Target Debye temperature among crystals that contain aluminium

Search over 15 crystals that contain aluminium for a Debye temperature of 380 K within 20 K. Method: PBE+D3 in CP2K 2026.2, one candidate per run.

Known mean atomic mass of each candidate:

```
candidate           mean atomic mass (u)
AlTlAsP (P3m1)                      84.3
Al2Ga3Sb3P2 (Imm2)                  69.0
GaAlN2 (P4/mmm)                     31.2
AlGaIn2S6 (R3)                      51.9
Al5GaAsPN4 (P3)                     30.5
Al3As2P (P3m1)                      43.6
AlBAs2 (P-4m2)                      46.9
AlInP2 (R3m)                        50.9
Al4SbAs3 (Amm2)                     56.8
Al3GaSb2As2 (Pm)                    68.0
Al2SbAs (P-4m2)                     62.7
Al2AsP (R3m)                        40.0
InAlSb2 (R3m)                       96.3
AlIn3SbAs3 (P3m1)                   89.7
Al3SbAsP (P3m1)                     51.4
```

Guide: for crystals that contain aluminium, earlier results show a lower Debye temperature mostly where the mean atomic mass is higher.

GaAlN2 comes first and yields 893 K. To come down, the search turns to a higher mean atomic mass: AlIn3SbAs3 (mean atomic mass 89.7 u) yields 235 K. A straight line through the last two results puts the target at a mean atomic mass of about 76.8 u. Nearest among those left is AlTlAsP (84.3 u), which gives 258 K. A linear estimate places the target near a mean atomic mass of 55.7 u. Of the remaining candidates, Al4SbAs3 (56.8 u) is closest and yields 358 K. Linear estimate from the last two results: mean atomic mass about 50.8 u. Closest remaining: AlInP2 at 50.9 u, result 375 K. This matches 380 K within the tolerance, so this crystal is the one looked for.